Here the question is which of 10 crystals that contain nitrogen reaches a static permittivity of 7.78, give or take 1.00. The static permittivity is computed for one candidate at a time, with r2SCAN+D3(BJ)-ATM in the unnamed plane-wave code.

Earlier calculations provide the minimum direct gap of all candidates, listed here.

```
candidate	minimum direct gap (eV)
GaN (wurtzite)	2.395
BN (wurtzite)	9.018
Sc4AlN5 (C2/m)	1.707
Sc3InN4 (Pmm2)	1.884
CdCN2 (R-3m)	2.817
ScAlN2 (R-3m)	3.028
Si3N4 (P31c)	5.412
Al2GaInN4 (I-4)	2.593
Sc4InN5 (I4/m)	1.832
Zr3Ge3N8 (Imm2)	1.587
```

We can use a trend from earlier results for crystals that contain nitrogen: those with a larger minimum direct gap mostly show a lower static permittivity.

The search begins with Sc4InN5, for which the static permittivity is 39.53. The result lies above the target, so we pick Si3N4, whose minimum direct gap of 5.412 eV is larger. Its result is 7.68. With this result inside the tolerance, the search stops here, after two runs.